The aim is to find the biaxial strain in the (001) plane at which SiGeO4 (I-4) has a volume per atom of 14.96 Å³, within 0.03 Å³. The runs were made with PBEsol in GPAW 26.7.0. Calculations can be run only at the settings -3, -2, -1 and 0 %, so the answer has to be taken from among these values.

The first run, at 0 %, gives 15.37 Å³. It is known that stretching a crystal usually gives it more volume. As the value obtained so far is too high, the search moves to -1 %, and the result there is 15.17 Å³. The last two results, joined by a straight line, reach the target at about -2.0 %. A run at -2 %, the nearest setting, gives 14.97 Å³. This is close enough to the target to fall within the tolerance, and the search finishes with three runs.